For Ba2TaFeO6 (P4/mmm), a density of 7.415 g/cm³ is wanted, with a tolerance of 0.010 g/cm³. The biaxial strain in the (001) plane is changed from run to run, and the density is calculated each time with r2SCAN in VASP 6.6.1. Runs are restricted to a fixed set of settings, namely -1.6, -0.8, 0, +0.8 and +1.6 %.

At 0 %, the first run gives 7.484 g/cm³. The result obtained so far is too high. This can be corrected by using the fact that stretching a crystal usually lowers its density. On that basis +0.8 % is chosen, giving 7.422 g/cm³. This is within the tolerance, so the search is complete.